This section searches 12 films that contain magnesium for a surface energy of 0.20 J/m², with a tolerance of 0.03 J/m². The calculations use PBE in VASP 6.6.1 and proceed candidate by candidate. Earlier calculations give the mean nearest-neighbour distance of every candidate. These values are collected in the following table.

```
candidate           crystal structure    film  mean nearest-neighbour distance (Å)
Na2MgPb(10-10)               P6_3/mmc   4.5 Å                               2.9554
CaMg2Bi2(0001)                  P-3m1  15.2 Å                               2.9827
MgZnO2(11-20)                   P-6m2   8.8 Å                               1.9898
MgSe(110)                   rock salt   7.8 Å                               2.5839
MgPb(100)                        Pmma  16.0 Å                               3.2363
MgWO4(001)                       P2/c   7.5 Å                               1.8590
Mg2BeCd2Te5(11-20)                R3m   9.0 Å                               2.6832
Mg3Cd(0001)                  P6_3/mmc   7.7 Å                               3.1367
Mg2AsI(11-20)                     R3m   4.5 Å                               2.5830
MgAl(11-20)                      R-3m   9.1 Å                               2.8873
Mg3SeO2(11-20)                  P-3m1   6.6 Å                               2.0865
MgC2(001)                      I4/mmm   5.6 Å                               1.5760
```

Among films that contain magnesium, a larger mean nearest-neighbour distance has in earlier results mostly gone together with a lower surface energy. The search draws on this tendency.

1. The first candidate is Mg2AsI(11-20). Its surface energy comes out as 0.25 J/m².
2. The value lies above the target. A larger mean nearest-neighbour distance is called for, and Mg2BeCd2Te5(11-20), at 2.6832 Å, gives 0.19 J/m².

This lies within the tolerance. This crystal is the one that was sought.